Finding the strain along [0001] under uniaxial stress that sets the density of CsW3O9 (P6/mmm)

This search looks for the strain along [0001] under uniaxial stress at which the density of CsW3O9 (P6/mmm) comes to 7.15 g/cm³, within 0.01 g/cm³. Each run uses SevenNet-l3i5 in SevenNet. Only the values -1, -0.5, 0, +0.5 and +1 % can be sampled in the calculations.

The search begins at 0 %, which gives 7.18 g/cm³. The last value was too high. It is known that stretching a crystal usually lowers its density. This points to +0.5 % as the next setting. The run gave 7.15 g/cm³. The value is within the tolerance. No further runs are needed. The search took two runs.